**Choosing the biaxial strain in the (001) plane for KTaO3 (cubic perovskite) to reach a set strain normal to the plane**

The question here is at which biaxial strain in the (001) plane the strain normal to the plane of KTaO3 (cubic perovskite) reaches −0.3 %, within 0.1 %. We answer it with PET-OMAD-S+D3(BJ) calculations in UPET 0.3.1. We were able to run the calculations at -2, -1, +1 and +2 %, and at no other settings.

A first calculation at −1 % gives a value of 0.3 %. Because a crystal that is stretched in a plane usually gets thinner across it, a result that is too high tells us which side of the range to try next. We therefore choose +2 % and obtain −0.6 %.

From a straight line through the latest two values, the target falls at roughly +1.0 %. Running the nearest setting, +1 %, gives −0.3 %. This is within the tolerance of the target, so the search ends here.

The table below lists all runs described above, in the order in which they were made.

| strain (%) | normal strain (%) |
|---|---|
| −1 | 0.3 |
| 2 | −0.6 |
| 1 | −0.3 |